Calculations with LDA, run in CP2K 2026.2, are used to find the biaxial strain in the (11-20) plane that gives YScAl2O6 (P-3m1) a band gap of 3.85 eV within 0.01 eV. The crystal structures had been relaxed beforehand with a different method, PBEsol. Only the settings -0.8, 0, +0.8 and +1.6 % are available for runs.

A first run is made at 0 %. It gives 3.89 eV. The result exceeds the target. To find which way to go, a further run is made at -0.8 %, which gives 3.93 eV. From a straight line through the last two points, about +0.80 % is expected to meet the target. The nearest setting is +0.8 %, and it gives 3.83 eV. Since 0 % and +0.8 % are neighbours among the available settings and bracket the target of 3.85 eV without either meeting the tolerance, no suitable setting exists. The better of the pair is +0.8 %, which gives 3.83 eV. A linear fit between the two results puts the crossing at about +0.53 %.